The candidates are 13 crystals that contain sulfur. The goal is a band gap of 2.443 eV, within 0.100 eV. Each candidate is calculated separately with MS2 in VASP 6.6.1.

The following table lists the formation energy of each candidate. These values come from earlier calculations.

| candidate | formation energy (eV/atom) |
|---|---|
| Mg2CdHgSeS3 (Amm2) | -0.927 |
| K4TaNb3S12 (R3m) | -1.001 |
| Ge4Te3S (Pm-3m) | -0.044 |
| K4Ta3NbS12 (R3m) | -1.025 |
| CsLuS2 (R-3m) | -1.922 |
| K2Y2S3O (Pm) | -2.220 |
| Rb2Y2S3O (Pm) | -2.187 |
| Cd2SeS (P6_3mc) | -0.589 |
| CsYS2 (R-3m) | -2.021 |
| Mg3CdSeS3 (Amm2) | -1.283 |
| Zn2SeS (P6_3mc) | -0.711 |
| Hf2SN (Pmm2) | -1.423 |
| CdS (wurtzite) | -0.619 |

For crystals that contain sulfur, earlier results show a trend. Where the formation energy is higher, the band gap is mostly smaller. The choice of candidates follows this trend.

Candidate one is Zn2SeS. It yields 1.884 eV. This result is too low. The next candidate therefore has a lower formation energy. It is K4Ta3NbS12, with a formation energy of -1.025 eV/atom. Its result is 0.723 eV. The rule of thumb fails for K4Ta3NbS12, whose result moved away from the target. This shows that the formation energy does not explain everything. The search proceeds. Since the value is too low, the next crystal needs a lower formation energy. K2Y2S3O has a formation energy of -2.220 eV/atom. Its calculated value is 2.724 eV. A straight line through the last two results puts the target at a formation energy of about -2.052 eV/atom. Among the remaining candidates, CsYS2 comes nearest, at -2.021 eV/atom. It gives 2.531 eV. This crystal is the one that was looked for. The search ends here.